For NbMnFe4 (P-6m2), the aim is to locate the biaxial strain in the (0001) plane at which the density equals 8.062 g/cm³ within 0.020 g/cm³. The runs below were done with PET-OMat-S in UPET. Calculations for this entry are available only at 0, +1, +2 and +3 %.

The first run, at 0 %, gives 8.286 g/cm³.

So far the result is too high. It is known that stretching a crystal usually lowers its density, so +2 % is the natural next step, and it gives 8.061 g/cm³.

The result lies within the allowed deviation from the target, so the search ends after two runs.

Exactly 8.062 g/cm³ would correspond, by interpolation between the runs, to about +1.99 %.